Search for a target ionisation energy among films that contain tellurium

To identify which of 11 films that contain tellurium has an ionisation energy of 4.9 eV within 0.1 eV, we compute the ionisation energy of individual candidates sequentially with PW91 in GPAW. Structural relaxation preceded the present calculations and was carried out with PBEsol.

The following table gives the band gap of the candidates, taken from previous calculations.

```
candidate        crystal structure                     film  band gap (eV)
BaSrTe2(110)                     –  10 Å, Sr at the surface           1.64
BeTe(110)                        –  12 Å, Te at the surface           1.68
Be3Te2Se(110)                    –  12 Å, Se at the surface           1.67
Be3Te2O(110)                     –   12 Å, O at the surface           0.68
BaCaTe2(110)                     –  10 Å, Ca at the surface           1.57
BaPbTe2(110)                     –  10 Å, Pb at the surface           0.85
Te3Se2O10(001)                   –   9 Å, Se at the surface           2.38
SnPb2TeSe2(010)               Immm                   13.1 Å           0.44
TaBiTe4(100)                Pmn2_1                    3.9 Å           1.80
Si2Te3O10(001)                   –   9 Å, Si at the surface           3.34
Sc2GeTe3Se(100)               Imm2                    5.7 Å           0.73
```

Earlier results for films that contain tellurium show that those with a larger band gap mostly also have a higher ionisation energy. This tendency guides the choice of candidates.

The search starts with Te3Se2O10(001), which gives 6.2 eV. This result is too high, so a crystal with a smaller band gap is chosen next: BaPbTe2(110), with a band gap of 0.85 eV. It gives 5.3 eV. The value lies above the target. The next candidate, SnPb2TeSe2(010), has a smaller band gap of 0.44 eV and gives 3.9 eV. A straight line through the last two results places the target at a band gap of about 0.73 eV. Among the remaining candidates, Sc2GeTe3Se(100) (0.73 eV) comes closest and gives 4.9 eV. This crystal is therefore the one sought, and the search ends after four runs.